The aim here is to identify, among 9 crystals of three elements, a crystal whose mean nearest-neighbour distance equals 2.58 Å within 0.03 Å. Candidates are calculated one after another with r2SCAN+rVV10 in the unnamed plane-wave code. For each candidate, the mean atomic mass is already available and is listed below.

| candidate | structure | mean atomic mass (u) |
|---|---|---|
| ZnCuO2 | P4mm | 40.23 |
| CaPbI4 | P2/m | 125.81 |
| ZnPbSe2 | P-6m2 | 107.63 |
| Cd2TeSe | R3m | 107.85 |
| Fe4Co3Pd | Im-3m | 63.32 |
| CsAgO | I4/mmm | 85.59 |
| Sc2TeSe2 | R3m | 75.09 |
| ScBN2 | P-3m1 | 20.95 |
| MgZnO2 | Pmn2_1 | 30.42 |

In earlier results for crystals of three elements, the mean atomic mass and the mean nearest-neighbour distance mostly rise together, those with a higher mean atomic mass having a larger mean nearest-neighbour distance. This serves as a guide to the choice.

1. The search begins with ScBN2, whose mean nearest-neighbour distance is calculated to be 1.84 Å.
2. This result is too low, so a crystal with a higher mean atomic mass is taken next: CsAgO, with a mean atomic mass of 85.59 u. It gives 2.35 Å.
3. A straight line through the last two results places the target at a mean atomic mass of about 114.74 u. Of the remaining candidates, Cd2TeSe comes closest, with 107.85 u, and gives 2.69 Å.
4. A linear estimate from the last two results suggests a mean atomic mass of roughly 100.65 u. Among the candidates left, ZnPbSe2 (107.63 u) is nearest, and its calculation yields 2.58 Å.

This crystal thus satisfies the criterion, and the search ends here.